## Biaxial strain in the (001) plane as a control on the density of W3Mo5N8 (Cm)

Using PBE in VASP 6.6.1, we look for the biaxial strain in the (001) plane that brings the density of W3Mo5N8 (Cm) to 11.500 g/cm³, allowing a tolerance of 0.020 g/cm³. No settings other than 0, +1, +2 and +3 % were considered in the runs.

At 0 %, the initial run returns 11.636 g/cm³.
The current value is too high, and the physics offers a clear guide here: stretching a crystal usually lowers its density. Following this, the search turns to +2 %, where the value is 11.345 g/cm³.
The last two runs, joined by a straight line, point to roughly +0.9 %. At +1 %, the closest setting available, the value is 11.488 g/cm³.
The value falls within the tolerance, and the search stops here, having used three runs.

For reference, all of these runs are collected in the following table in the order they were made.

```
strain (%)  density (g/cm³)
0                    11.636
2                    11.345
1                    11.488
```